Sheets that contain tellurium: a search on maximum atomic spin moment

Question: which of 9 sheets that contain tellurium has a maximum atomic spin moment of 4.395 μB, within 0.070 μB? We calculate the maximum atomic spin moment one candidate at a time, using r2SCAN in VASP 6.6.1.

The mean nearest-neighbour distance of every candidate is already known from earlier calculations. Here they are.

| candidate | mean nearest-neighbour distance (Å) |
|---|---|
| Hf2V2Te3SeS4 | 2.5288 |
| Hf2V2TeSe3S4 | 2.4781 |
| HfVTe2S2 | 2.5649 |
| CuMoTeO6 | 1.8493 |
| HfVTeSeS2 | 2.5209 |
| CrTe2 | 2.7150 |
| HfVTe2Se2 | 2.6407 |
| MnBi2Te4 | 2.9995 |
| Cr2PTe2 | 2.5735 |

In earlier results for sheets that contain tellurium, candidates whose mean nearest-neighbour distance is larger mostly have a maximum atomic spin moment that is larger. We rely on this when choosing. The first candidate is CuMoTeO6. Its maximum atomic spin moment comes out as 0.698 μB. The result is below the target. The next candidate should have a larger mean nearest-neighbour distance. We take CrTe2, whose mean nearest-neighbour distance is 2.7150 Å, and get 3.101 μB. Too low. We move to a larger mean nearest-neighbour distance and try MnBi2Te4 (2.9995 Å). The result is 4.397 μB. This crystal meets the target of 4.395 μB within the tolerance. We stop here, after three runs.